At which strain along [0001] under uniaxial stress does the uniaxial stress of TiSiC2 (P3m1) reach -1.09 GPa, within 0.10 GPa? I answer this with PBEsol calculations in VASP 6.6.1. In this workflow I am limited to the settings -1, -0.5, +0.5 and +1 %.

Starting at +1 %, I get 1.22 GPa. So far the result has been too high. More stretching needs more tensile stress, which is why I chose +0.5 % for the next run. The result was 0.59 GPa. The straight line through the last two results crosses the target at about -0.83 %. At the nearest setting, -1 %, I get -1.08 GPa. That is within the tolerance, so the search stops here.